## Selection of a crystal by band gap from crystals of space group C2/m

The question is which of 14 crystals of space group C2/m has a band gap of 5.126 eV, within 0.200 eV. The band gap is calculated with LAK in VASP, one candidate at a time. The atomic positions and cell shapes had been optimized beforehand with PBEsol.

Each candidate's mean atomic mass, which is known in advance, appears in the following table.

```
candidate    mean atomic mass (u)
V2TeSe                       77.1
Cs4NiPdAs4                   99.6
Y2ScInN4                     49.2
Sc2Si2O7                     23.5
YIn3N4                       61.2
Al4Pt3                       99.0
SnPb3Te2Se2                 144.2
Mg4ZrTiO8                    26.0
TaAlN2O                      50.4
SiGeSn                       73.1
TlBiTeSe                    155.0
HfTa3O8                      70.8
BaGeP2O8                     33.3
Fe3Se4                       69.1
```

Among crystals of space group C2/m, a higher mean atomic mass has in earlier results mostly gone with a smaller band gap, which served as a guide in choosing the next candidate. For HfTa3O8, the first crystal calculated, the band gap is 0.000 eV. As the value is below the target, Sc2Si2O7 is chosen next for its lower mean atomic mass of 23.5 u, and it gives 5.161 eV. This crystal is therefore the one that was sought, and the search ended there.